### Candidates among crystals with the rock-salt structure for a set Debye temperature

The target is a Debye temperature of 285.50 K with a tolerance of 10.00 K, among 10 crystals with the rock-salt structure. Calculations use PBEsol in GPAW 26.7.0, one candidate at a time. The table lists the volume per atom of each candidate, taken from earlier calculations.

| candidate | volume per atom (Å³) |
|---|---|
| NaBr | 26.036 |
| SnBi | 30.520 |
| GeTe | 25.622 |
| SnS | 23.559 |
| CuBr | 18.423 |
| GeS | 18.931 |
| WC | 10.258 |
| CeO | 14.891 |
| ZrP | 17.916 |
| GeC | 10.266 |

Earlier calculations on crystals with the rock-salt structure show volumes per atom and Debye temperatures mostly moving in opposite directions: a larger volume per atom tends to come with a lower Debye temperature. The search relies on this. The first calculation, for ZrP, gives a Debye temperature of 489.93 K. Since the value exceeds the target, we pick NaBr, with a larger volume per atom of 26.036 Å³. Its result is 215.35 K. A straight line through the last two results puts the target at a volume per atom of about 23.961 Å³. Of the remaining candidates, SnS comes nearest (23.559 Å³) and gives 291.03 K. This is the crystal the search was looking for. It took three runs.